### Which of the crystals that contain carbon meets the elastic constant C44 target

Goal: find which of 12 crystals that contain carbon has an elastic constant C44 of 64.5 GPa, within 7.0 GPa. The elastic constant C44 is calculated for one candidate at a time with r2SCAN in the unnamed plane-wave code.

The candidates, with formation energy as known from earlier calculations:

```
candidate   structure  formation energy (eV/atom)
TiTaC2         P4/mmm                     −0.9606
TiSiC2            R3m                     −0.2347
Si13C              R3                      0.0535
Nb2WCN2         P-6m2                     −0.7439
LiMgC12        P6/mmm                      0.0094
TaSiC2         P6_3mc                     −0.0079
ZrHfC2         P4/mmm                     −1.0997
Zr3HfAl2C2       P3m1                     −0.7827
ZrVWC2            R3m                     −0.4684
HfNb2CN2        P-3m1                     −1.2672
Hf2PC           P-3m1                     −1.0388
HfTa2C3        I4/mmm                     −0.8853
```

For crystals that contain carbon, earlier calculations found a lower elastic constant C44 mostly where the formation energy is higher. The next candidate is picked on that basis.

A first calculation for ZrVWC2 gives 128.2 GPa. The value lies above the target. A higher formation energy is called for, and TaSiC2, at −0.0079 eV/atom, gives 81.9 GPa. Since the value is too high, Si13C is tried next for its higher formation energy of 0.0535 eV/atom. It gives 69.9 GPa. Found after three runs: this crystal is within the tolerance of the target value.